## Finding a suitable electron affinity among films with (010) faces

This example shows how to search 10 films with (010) faces for an electron affinity of 4.4 eV, to within 0.1 eV, by calculating the electron affinity of one candidate at a time with LDA in VASP 6.6.1. Before these calculations, the crystal structures were relaxed with a different method, r2SCAN.

Here is the band gap of each candidate, as found in earlier calculations.

| candidate | crystal structure | film | band gap (eV) |
|---|---|---|---|
| LaCO(010) | C2/m | 7.9 Å | 2.713 |
| YScInN3(010) | Imm2 | 7.0 Å | 1.101 |
| CaH2(010) | Pnma | 7.1 Å | 2.902 |
| SiGe(010) | Cm | 7.9 Å, H-capped | 1.058 |
| TlAgSe(010) | Pnma | 11.5 Å | 0.920 |
| Cd2TeSe(010) | Pmn2_1 | 8.9 Å | 1.189 |
| Ge2TeSe(010) | Cm | 10.1 Å | 0.765 |
| Cd3Te2Se(010) | Imm2 | 20.2 Å | 0.722 |
| Y2Si2O7(010) | P2_1/c | 16.2 Å | 4.055 |
| KCSN(010) | Pbcm | 6.6 Å | 4.217 |

We can use earlier results for films with (010) faces here: those with a larger band gap mostly have a smaller electron affinity, so this guides the choice. We start with CaH2(010), whose electron affinity comes out as 1.8 eV. That falls short of the target, so we choose a candidate with a smaller band gap, namely Cd3Te2Se(010) at 0.722 eV. The calculation gives 4.8 eV. A straight line through the last two results puts the target at a band gap of about 1.013 eV. Of the crystals left, SiGe(010) comes nearest, with 1.058 eV, and it gives 3.6 eV. The last two results define a straight line that reaches the target at a band gap of about 0.834 eV. Ge2TeSe(010), with 0.765 eV, is the closest of the remaining crystals, and it gives 4.4 eV. The result is near enough to 4.4 eV, and this crystal is the one we wanted.